This entry seeks the strain along [110] under uniaxial stress at which GaInSb2 (P-4m2) has a transverse strain of 0.70 %. A deviation of 0.07 % is accepted. The runs use SCAN in VASP. The permitted settings are -2, -1, +1 and +2 %. Runs at other settings are not possible.

The search starts at +2 %. The value there is -0.62 %. It is known that a crystal that is stretched in one direction usually shrinks across it. The value reached so far is too low. The next run therefore uses +1 %. Its result is -0.33 %. A straight line through the two latest points reaches the target at roughly -2.6 %. The setting -2 % comes closest. The run there gives 0.72 %. This value counts as a match for the target of 0.70 %. The search ends here.